Finding the biaxial strain in the (001) plane that gives CaZnO2 (Pmmn) a set in-plane stress

Using PBEsol in VASP 6.6.1, we searched for the biaxial strain in the (001) plane giving an in-plane stress of 6.26 GPa for CaZnO2 (Pmmn), to within 0.70 GPa. Only the settings -2.4, -1.2, +1.2 and +2.4 % were accessible to the calculations.

At -2.4 %, the first result was -6.97 GPa. The result so far was too low. It is known that more stretching needs more tensile stress, so +1.2 % was chosen next and gave 3.21 GPa.

A linear estimate from the last two runs put the target near +2.3 %, so we ran at +2.4 %, the closest setting available. It gave 6.25 GPa. It was within the tolerance, so the search stopped there.